Question: at what strain along [111] under uniaxial stress is the c-axis lattice thermal conductivity at 300 K of BeSe (zinc blende) equal to 110 W/(m K), within 1 W/(m K)? Method: PBEsol calculations with VASP. The choice is limited to -1.5, -0.75, +0.75 and +1.5 %, the only settings at which runs can be made.

The first run, at −0.75 %, gives 114 W/(m K). Too high. To learn which way to move, we run a second time at +1.5 % and get 101 W/(m K).

The target lies between the results at −0.75 % and +1.5 %, so we try +0.75 %, which lies between them. It gives 107 W/(m K). The target 110 W/(m K) falls between the results of the neighbouring settings −0.75 % and +0.75 %. Both are outside the tolerance, so no setting succeeds. The nearest is +0.75 % with 107 W/(m K), and a line through both results crosses the target at roughly +0.11 %.

For reference, the table gives every run in the order in which it was done.

```
strain (%),c-axis lattice thermal conductivity at 300 K (W/(m K))
-0.75,114
1.5,101
0.75,107
```